We look for a shear modulus of 55.68 GPa, within 6.00 GPa, among 12 crystals of space group C2/m. Each candidate is calculated in turn with PET-OMat-S in UPET.

From previous calculations, the volumes per atom of the candidates are:

| candidate | volume per atom (Å³) |
|---|---|
| ZrTa2CrW2 | 17.475 |
| CoNi6 | 10.773 |
| YSc2Al3N6 | 10.993 |
| Co2NiSn2S2 | 16.010 |
| Ga4Ni3 | 14.611 |
| ZnFeB8 | 8.156 |
| Ta3NbSe8 | 22.771 |
| Ti3Ta2NbC6 | 10.768 |
| TiTaV2C4 | 9.876 |
| Mn2Fe3 | 11.232 |
| FeCo6Pt7 | 13.545 |
| Ca5SeS4 | 23.996 |

For crystals of space group C2/m, earlier results suggest that volume per atom and shear modulus move in opposite directions: a larger volume per atom usually means a lower shear modulus. This is how the candidates are chosen.

First calculated: YSc2Al3N6, giving 112.91 GPa.

Too high, so a larger volume per atom is wanted next. ZrTa2CrW2, with 17.475 Å³, gives 71.52 GPa.

That is above the target, so the next candidate has a larger volume per atom: Ta3NbSe8, at 22.771 Å³. It gives 52.88 GPa.

Since this lies within the tolerance, the search ends with this crystal.